The aim is the strain along [0001] under uniaxial stress at which the minimum direct gap of Si11Ge3 (R3m) comes to 0.90 eV, within 0.01 eV. The runs use PBEsol in CP2K. Only the settings -1, -0.5, 0, +0.5 and +1 % can be computed.

Starting at 0 %, the value is 0.85 eV. Below the target, and with one run the way to go is unclear. The run at +0.5 % gives 0.88 eV. The linear estimate from the last two runs is about +0.83 %. The closest setting available is +1 %, which gives 0.90 eV. This is within the tolerance, so the search ends.

Each run mentioned above appears in the table below, earliest first.

```
strain (%)  minimum direct gap (eV)
0                              0.85
0.5                            0.88
1                              0.90
```